Dependence of the mean nearest-neighbour distance of Cs2SnI5Cl (I4mm) on pressure

For Cs2SnI5Cl (I4mm), the pressure that gives a mean nearest-neighbour distance of 3.059 Å within 0.005 Å is determined with PBE, using VASP. Runs are restricted to 0, 1, 2 and 4 GPa.

The search is started at 0 GPa, where 3.099 Å is obtained. The value obtained so far is too high. Since pressure usually brings the atoms closer together, 1 GPa was run next, and 3.059 Å was obtained. The target of 3.059 Å is thereby met within the tolerance. No further runs are needed.